Calculations with PBEsol in GPAW are used to determine the pressure at which Fe2CoNi (Heusler) has a mean nearest-neighbour distance of 2.4223 Å, within 0.0020 Å. Calculations are available only at 0, 3, 6 and 12 GPa, so the question can be answered only for these settings.

A first calculation is made at 6 GPa and gives 2.4129 Å. As the result is too low and pressure usually brings the atoms closer together, the search moves to 0 GPa. That run gives 2.4349 Å. A straight line through the last two runs reaches the target at about 3.4 GPa. The nearest available setting is 3 GPa, which gives 2.4235 Å. The result is close enough to the target value of 2.4223 Å, so the search ends after three runs.